Setting pressure to reach a chosen refractive index in PbTiO3 (P4mm)

The refractive index of PbTiO3 (P4mm) is to be brought to 2.469, within 0.020, by adjusting the pressure. All runs use PBE in Quantum ESPRESSO. Results can be obtained at 0, 4, 8 and 16 GPa. Intermediate or additional settings are not available.

The search begins at 8 GPa, which gives 2.743. This is too high. As a single run does not show which direction to take, a second run is made at 16 GPa. It gives 2.825. The value moved further from the target, so the other side is tried: at 4 GPa, the value is 2.645. The direction was correct, though the step was too small. At 0 GPa, further on, the value is 2.464. This meets the target within the tolerance. The search concludes after four runs.

The complete record of runs, in the order in which they were made, is as follows.

```
pressure (GPa)  long-wavelength refractive index
8                                          2.743
16                                         2.825
4                                          2.645
0                                          2.464
```